**Search for the pressure that gives TiSnTe4 (P-3m1) a target lattice parameter a**

At which pressure does TiSnTe4 (P-3m1) have a lattice parameter a of 3.814 Å? A deviation of up to 0.007 Å is accepted. The search uses LDA calculations run in SIESTA. The set of accessible settings is limited to 0, 1.5, 3, 4.5 and 6 GPa.

Run 1: 0 GPa. Result: 3.919 Å. The current value is too high. It is known that pressure usually shortens the lattice parameters. The next setting is chosen on that basis. The run uses 3 GPa. It gives 3.846 Å. By a straight line through the last two points, the target lies near 4.3 GPa. 4.5 GPa is the nearest setting available. It yields 3.811 Å. The target of 3.814 Å is met within the tolerance. The search stops here.